The aim is to establish the share of B replaced by P for which the density of states near the Fermi level of YRu3B2 (P6/mmm) lies within 0.01 states/eV per atom of 0.59 states/eV per atom. To this end, runs at several settings were made with r2SCAN in VASP. It should be understood that results can be obtained solely at 0, 8.33, 16.67 and 25 %.

The first run, at 0 %, gives 0.63 states/eV per atom.

The search began at a setting at the edge of the range, where the value proved too high. This leaves settings on a single side, of which 8.33 % comes next. Its result is 0.59 states/eV per atom.

This value lies within the tolerance, so no further runs are needed.